Among 11 crystals of space group P4/mmm, which has a linear thermal expansion coefficient at 300 K of 9.26 ×10⁻⁶/K? We accept a deviation of 0.40 ×10⁻⁶/K. The linear thermal expansion coefficient at 300 K comes from PBEsol calculations in VASP 6.6.1, one candidate at a time.

The table below shows the bulk modulus of each candidate, as found in earlier calculations.

| candidate | bulk modulus (GPa) |
|---|---|
| TaRh | 262.26 |
| ScZrRu2 | 182.11 |
| TiVC2 | 294.98 |
| Mg4SiPb | 47.32 |
| Y2CuIr | 109.85 |
| La2PS | 84.86 |
| VRh | 258.92 |
| TaRh2Ir | 315.22 |
| Ca2SeS | 56.36 |
| NbRh | 245.17 |
| K4SeS | 18.70 |

Among crystals of space group P4/mmm, those with a higher bulk modulus mostly have a smaller linear thermal expansion coefficient at 300 K, according to earlier results. The search follows this.

TaRh2Ir is tried first. Its linear thermal expansion coefficient at 300 K is 6.59 ×10⁻⁶/K. The value is too low. Next comes VRh, whose bulk modulus is lower, at 258.92 GPa. It gives 8.94 ×10⁻⁶/K. So this crystal is the one. The search took two runs.